# Finding the pressure that gives AlRu (CsCl type) a set density

The task: find the pressure that gives AlRu (CsCl type) a density of 8.239 g/cm³, within 0.020 g/cm³. We calculate with r2SCAN in VASP 6.6.1. We restrict the search to the settings we can compute, which are 0, 3, 6 and 12 GPa.

The first run, at 0 GPa, gives 8.019 g/cm³.

Here pressure raises the density. Our result is too low, so 3 GPa is the sensible next step. It yields 8.124 g/cm³.

The last two runs give a linear estimate of about 6.3 GPa. We choose 6 GPa, the closest setting, and find 8.226 g/cm³.

This lies within the tolerance of the target, so the search ends.